Finding the biaxial strain in the (100) plane that gives Ge (P4_32_12) the wanted density

At what biaxial strain in the (100) plane does Ge (P4_32_12) reach a density of 5.624 g/cm³, within 0.020 g/cm³? To find out, I run calculations with PBEsol in GPAW 26.7.0. Runs are possible only at the following settings: -1.5, 0, +1.5 and +3 %.

First run: at 0 %, the value is 5.901 g/cm³.
So far the result is too high. It is known that stretching a crystal usually lowers its density. That points to +1.5 % as the next setting, and it gives 5.756 g/cm³.
Linearly, the last two runs point to about +2.9 %. The run at +3 %, as close as the settings allow, gives 5.616 g/cm³.
The target of 5.624 g/cm³ is now met within the tolerance, so the search ends after three runs.

The table below lists all runs described above, in the order in which they were made.

```
strain (%)  density (g/cm³)
0                     5.901
1.5                   5.756
3                     5.616
```